Our goal: tune the pressure until the mean nearest-neighbour distance of AlNi (CsCl type) comes to 2.4133 Å, to within 0.0020 Å. Each run is an LDA calculation done in SIESTA. The settings we can run are 0, 2.5, 5 and 10 GPa, and those are the only ones available to us.

At 0 GPa, our first calculation comes out at 2.4547 Å. The result is too high. It helps to recall that pressure usually brings the atoms closer together. Following that, we try 2.5 GPa, which gives 2.4432 Å. From the last two runs, a linear estimate says about 9.0 GPa. We go to 10 GPa, as close as we can get, and the result is 2.4139 Å. Close enough, so no further runs are needed.